Target mean nearest-neighbour distance of KScSn2O6 (Amm2): scan over pressure

We searched for the pressure that brought the mean nearest-neighbour distance of KScSn2O6 (Amm2) to 2.04 Å, within 0.01 Å, using PBEsol calculations in GPAW 26.7.0. Runs were limited to 0, 4, 8 and 16 GPa, and the answer was sought among these settings only.

The first run, at 8 GPa, gave 2.06 Å. The next setting followed from physics: pressure usually brings the atoms closer together. As the value was too high, we ran 16 GPa, which gave 2.04 Å. That result was close enough to 2.04 Å, so the search stopped after two runs.